This section records a search for the strain along [001] under uniaxial stress that brings the uniaxial stress of FeNi (P4/mmm) to 4.0 GPa, with a tolerance of 0.4 GPa. All runs use PET-OMat-S in UPET 0.3.1. Calculations are available only at the following settings: -2.4, -1.2, +1.2 and +2.4 %.

The first setting tried is −2.4 %, and the value there is −3.7 GPa.
It is known that more stretching needs more tensile stress. With the current value too low, the next run therefore uses −1.2 % and returns −1.9 GPa.
On a straight line through the two latest runs, the target falls at about +2.7 %. At +2.4 %, the nearest setting, the value is 4.3 GPa.
This is within the tolerance, and the search ends after three runs.